# Target electron affinity of CrGeTe3 (single layer): search over biaxial strain in its plane

For CrGeTe3 (single layer), the biaxial strain in its plane is to be found at which the electron affinity equals 4.700 eV to within 0.008 eV. The question is answered by calculations with r2SCAN, using GPAW 26.7.0. All calculations were performed on structures previously relaxed with PBE. No settings other than 0, +1, +2 and +4 % were considered in the calculations.

First, a run at 0 % is performed, giving 4.533 eV.
A value that was too low was obtained in the first run, which used one of the two extreme settings. The remaining candidates all lay on one side, and +2 % was taken next. The result was 4.563 eV.
The last step went the right way but not far enough, so +4 %, further on, is taken next. It gives 4.702 eV.
This value lies within the tolerance, so the search was concluded after three runs.
From an interpolation between the runs, exactly 4.700 eV is expected at about +3.97 %.

A complete record of the runs, arranged in the order in which they were made, is given in the table below.

```
strain (%)  electron affinity (eV)
0                            4.533
2                            4.563
4                            4.702
```